The question is at which biaxial strain in the (11-20) plane the density of La2Mg17 (P6_3/mmc) comes to 2.58 g/cm³ to within 0.01 g/cm³. It is answered by calculations with PET-MAD-S 1.6 in UPET 0.3.1. The available settings are limited to -3, -2, -1 and 0 %, and each run uses one of these.

An initial run at 0 % returns 2.47 g/cm³. At this stage the result is too low, and stretching a crystal usually lowers its density. Setting -1 % is therefore run next. It gives 2.50 g/cm³. On a linear estimate the target lies at about -3.7 %. Of the settings available, -3 % is nearest. It gives 2.58 g/cm³. That lies within the tolerance, and no further runs are needed.